Among 9 crystals that contain yttrium, we look for an effective hole mass of 1.30 mₑ. Anything within 0.04 mₑ will do. The effective hole mass comes from PBE+D3(BJ) calculations in GPAW, done for one candidate after another. Earlier calculations give the band gap of each candidate. They are listed below.

| candidate | structure | band gap (eV) |
|---|---|---|
| Y2Bi2Te3Se3 | Cm | 0.9 |
| KYTaBiO6 | P4mm | 1.5 |
| YPbPI2 | P-6m2 | 0.7 |
| YBiSe2S | R3m | 1.2 |
| YScCl6 | R3 | 3.9 |
| Y2TeSeO | R3m | 0.4 |
| Y2SeS2 | P-3m1 | 1.5 |
| YAlO3 | P3m1 | 2.9 |
| YCl3 | C2/m | 4.5 |

For crystals that contain yttrium, past results show a trend. When the band gap is larger, the effective hole mass is mostly larger as well. We let this guide the search. We start with YPbPI2. The result is 0.87 mₑ. To bring the value up, the next candidate has a larger band gap: Y2SeS2 (1.5 eV). The result is 1.33 mₑ. So this is the crystal that matches the target of 1.30 mₑ. The search ends.